AlSb (wurtzite): mean nearest-neighbour distance against biaxial strain in the (0001) plane

We seek the biaxial strain in the (0001) plane at which AlSb (wurtzite) has a mean nearest-neighbour distance of 2.683 Å, to within 0.001 Å. The mean nearest-neighbour distance is calculated with PBEsol using VASP 6.6.1. Consider only -1.5, -0.75, 0, +0.75 and +1.5 %, since runs at any other setting are not possible here.

We begin at +0.75 % and obtain 2.680 Å. The value so far is too low. Since stretching a crystal usually moves its atoms apart, the next setting is +1.5 %. It gives 2.683 Å. The result is within the tolerance of the target value, so no further run is needed. The search took two runs.